Selection of crystals of space group Pmn2_1 by maximum zone-centre phonon frequency without LO shift

Which of 11 crystals of space group Pmn2_1 has a maximum zone-centre phonon frequency without LO shift of 218 cm⁻¹, within 9 cm⁻¹? The maximum zone-centre phonon frequency without LO shift is calculated for one candidate at a time with MACE-MPA-0 in MACE.

Earlier calculations give the following bulk moduli for the candidates.

```
candidate   bulk modulus (GPa)
RuAsP                   181.30
CoPdGe2                 132.25
Ni2SiGe                 147.64
NiPdGe                  119.38
ZrVN                    181.35
Ti2NiIrSi2              179.10
ZrHfAs4                 109.38
HfCo2MoSi2              220.44
VCoAs2                  129.09
In2PCl                   40.50
TaVO4                   147.15
```

Candidates are selected according to a trend among crystals of space group Pmn2_1: earlier results show that a higher bulk modulus mostly goes with a higher maximum zone-centre phonon frequency without LO shift.

For HfCo2MoSi2, the first candidate, the maximum zone-centre phonon frequency without LO shift comes out as 394 cm⁻¹. Too high, so the search turns to a lower bulk modulus, choosing Ti2NiIrSi2 (179.10 GPa), which gives 401 cm⁻¹. With Ti2NiIrSi2 the result moved away from the target, so bulk modulus is an imperfect guide. To lower the result, VCoAs2, with a lower bulk modulus of 129.09 GPa, is calculated next: 281 cm⁻¹. A straight line through the last two results puts the target at a bulk modulus of about 102.83 GPa. Of those left, ZrHfAs4 comes nearest (109.38 GPa) and gives 218 cm⁻¹. This crystal meets the criterion, and the search concludes after four runs.